Using LDA in GPAW 26.7.0, I went through 11 crystals of space group P3m1 one at a time to find one with a mean nearest-neighbour distance of 2.44 Å, allowing 0.02 Å.

The mean atomic mass of each candidate was already known and is listed below.

```
candidate   mean atomic mass (u)
SnPbSeC                    104.2
ZnPbTeSe                   119.8
Si3Sn2C3                    44.7
Ga4TeSe2S                   74.6
Hg3TeS2                    132.2
ZnCuO2                      40.2
Si3Ge5                      55.9
Zn6Te2SeS3                  68.6
GaInSeS                     73.9
Al3Ga3AsP5                  43.3
MgZn3S4                     43.6
```

For crystals of space group P3m1, a higher mean atomic mass had mostly gone with a larger mean nearest-neighbour distance in earlier results. I chose candidates with that in mind. I started with ZnPbTeSe, which gave 2.62 Å. Too high, so I moved to a lower mean atomic mass and tried SnPbSeC, whose mean atomic mass is 104.2 u. The result was 2.43 Å. The result was within the tolerance, so the search among the crystals ended here after two runs.